The Fermi velocity of MoP (WC type) depends on the pressure. Runs with rSCAN in GPAW are used to find where it comes to 6.50 ×10⁵ m/s, within 0.02 ×10⁵ m/s. Runs can only be done at 0, 2.5, 5 and 10 GPa. Nothing in between is available.

Starting at 0 GPa, the calculation returns 6.28 ×10⁵ m/s. Run 1 was at an end of the available range. The value was too low. The search continues on the one remaining side. Setting 5 GPa gives 6.51 ×10⁵ m/s. This meets the tolerance, which ends the search after two runs.